The aim is to find the pressure that gives YAl2InN4 (Pmmm) a lattice parameter a of 3.192 Å, to within 0.002 Å. We run calculations with PET-OMat-S in UPET 0.3.1 to find it. The runs are limited to 0, 2.5, 5 and 7.5 GPa.

At 5 GPa, the first run gives 3.180 Å. The value so far is too low. We know that pressure usually shortens the lattice parameters. So the next run used 2.5 GPa. It gave 3.193 Å. This is within the tolerance, and the search is finished. An interpolation between the runs puts the exact value of 3.192 Å at about 2.69 GPa.